Screening crystals of space group P4/mmm that contain palladium for a chosen minimum optical phonon frequency

Among 11 crystals of space group P4/mmm that contain palladium, one with a minimum optical phonon frequency of 159 cm⁻¹ is sought. The tolerance is 5 cm⁻¹. Candidates are calculated one after another with r2SCAN in VASP. The following table gives the volume per atom of each candidate. The values come from earlier calculations.

```
candidate  volume per atom (Å³)
NiPd2Sn                    15.0
BaPd2P2                    20.9
Rb2PdCl4                   32.6
VPd                        13.9
BaPd2Sb2                   25.9
Tl2PdCl4                   30.8
K2PdCl4                    29.1
BaPd2Bi2                   27.8
BaPd2As2                   22.3
CoPdSi4                    14.0
HgPd                       17.7
```

Among crystals of space group P4/mmm that contain palladium, a larger volume per atom mostly goes with a lower minimum optical phonon frequency. The search uses this to pick candidates. Candidate 1 is HgPd, with a minimum optical phonon frequency of 115 cm⁻¹. The value is below the target. The next candidate should have a smaller volume per atom. VPd has 13.9 Å³, and it gives 162 cm⁻¹. This is within the tolerance. This crystal is the one sought.